Question: which of 11 crystals of space group Pm-3m that contain oxygen has an elastic constant C11 of 108.8 GPa, within 9.0 GPa? The elastic constant C11 is calculated with MACE-MPA-0 in MACE 0.3.16, one candidate at a time. Known formation energies of the candidates, from earlier calculations:

```
candidate  formation energy (eV/atom)
Y3GaO                          -1.476
Ca3SnO                         -1.691
Lu3MgO                         -1.247
Ba3GeO4                        -2.032
NbO                            -2.078
Ba3GaO                         -1.168
Ag3IO                          -0.171
Y3AlO                          -1.427
Y3InO                          -1.498
Mg3CuO4                        -2.287
K3AuO                          -0.805
```

For crystals of space group Pm-3m that contain oxygen, a higher formation energy has mostly gone with a lower elastic constant C11 in earlier results, and the choice follows this.

First candidate: Mg3CuO4, with 268.7 GPa.

Since the value is too high, the next candidate has a higher formation energy: Y3InO, with -1.498 eV/atom. Result: 127.0 GPa.

A linear estimate puts the target at a formation energy of about -1.397 eV/atom. Y3AlO, at -1.427 eV/atom, is the nearest remaining candidate and gives 140.6 GPa.

Y3AlO moved the result away from the target, against the rule of thumb. So formation energy is not all that counts. The search continues. To lower the result, the next crystal has a higher formation energy: Lu3MgO, -1.247 eV/atom, giving 109.3 GPa.

This matches the target of 108.8 GPa, so this crystal is the one sought. The search ends after four runs.